# Choosing the thickness of a film with (001) faces for a desired density of states near the Fermi level in VNi2 (Immm)

The aim of this search is to find the thickness of a film with (001) faces at which the density of states near the Fermi level of VNi2 (Immm) reaches 2.044 states/eV per atom, within 0.050 states/eV per atom. The question is answered with LDA calculations in VASP 6.6.1. It should be kept in mind that the runs are restricted to the settings 3.7, 7.4, 11.1 and 14.8 Å.

The search begins at 14.8 Å, where the result is 1.044 states/eV per atom. With the first run at an extreme setting and its value too low, all remaining choices lay on one side. Of these, 11.1 Å was taken next. Its result was 1.161 states/eV per atom. This moved towards the target without reaching it. Continuing in the same direction, a run at 7.4 Å gives 1.389 states/eV per atom. The direction of the last step was right, but its size was not sufficient. At 3.7 Å, further along, the calculation gives 2.026 states/eV per atom. With 2.026 states/eV per atom at 3.7 Å, the target of 2.044 states/eV per atom is met, after four runs in total.